For MgCu2SiS4 (I-42m), we are looking for the biaxial strain in the (001) plane that gives a band gap of 1.63 eV within 0.01 eV. Each run is an LDA calculation in GPAW. We can carry out the calculations at 0, +0.75, +1.5 and +2.25 %, and at no other settings.

We started at 0 % and got 1.74 eV. A value that is too high from the very end of the range narrows things down to one side. Our next run therefore used +1.5 %, and it returned 1.67 eV. Drawing a straight line through the last two results puts the target near +2.36 %. We ran the closest available setting, +2.25 %, and got 1.63 eV. With that inside the tolerance, we can stop. The search used three runs altogether.